Which of these 8 crystals of four elements reaches a band gap of 0.79 eV (within 0.10 eV)? We check one candidate after another with HSE06@PBE calculations in GPAW. We relaxed the structures with PBE first and then ran the calculations on them.

We already have the mean atomic mass for each candidate, so we list it here:

```
candidate,mean atomic mass (u)
ZnCd2Se2S (Cm),80
TaNb3As4O20 (Pm),39
In4Te2SeS (Cm),103
TaSn2SbO6 (I4/m),64
Sr2ZnMoO6 (Fm-3m),43
Al2GaInO6 (P-3m1),33
Na2BiSbO6 (R3),47
Mg4NbAlO8 (I-4),25
```

In earlier results for crystals of four elements, the crystals with a smaller band gap were mostly the ones with a higher mean atomic mass, so we use the mean atomic mass to guide the search.

1. Starting with Al2GaInO6, we get 4.08 eV.
2. That is too high. The next candidate, ZnCd2Se2S, has a higher mean atomic mass (80 u) and gives 1.63 eV.
3. A linear estimate based on the last two results lands at a mean atomic mass of about 96 u. The nearest remaining candidate, In4Te2SeS (103 u), gives 0.82 eV.

This crystal meets the target of 0.79 eV within the tolerance, and the search ends.